We want to find the biaxial strain in the (0001) plane at which ZnGeN2 (R-3m) has a minimum direct gap of 2.91 eV, give or take 0.02 eV. To find it, we run mBJ calculations in VASP. For the geometry, we relied on structures that had already been relaxed with PBEsol. The available settings are limited to -3.6, -2.4, -1.2 and 0 %.

Our first try is at 0 %, which gives 2.47 eV. The value from the first run, made at one end of the range of settings, is too low. The remaining candidates all lie on one side of it. Taking -2.4 % next, we get 2.78 eV. From a straight line through the previous two runs, the estimate is about -3.4 %. The next run is at -3.6 %, as near to it as we can get, giving 2.90 eV. This is close enough to the target, and no further runs are needed.